**Adjustment of biaxial strain in the (0001) plane for a prescribed strain normal to the plane of Ga2Ge2Te5 (P-3m1)**

For Ga2Ge2Te5 (P-3m1), the biaxial strain in the (0001) plane is to be found at which the strain normal to the plane equals −0.93 % to within 0.20 %. The question is answered by calculations with r2SCAN+rVV10, using the unnamed plane-wave code. No settings other than -2.4, -1.2, +1.2 and +2.4 % were considered in the calculations.

A first run is made at −2.4 %. It gives 2.02 %.

The next run used +1.2 %, which gave −0.99 %. This setting was chosen on the side indicated by physics, since a crystal that is stretched in a plane usually gets thinner across it and the preceding value was too high.

The deviation from the target is within the tolerance. The search was therefore closed.

Interpolation between the runs places the exact value of −0.93 % at about +1.13 %.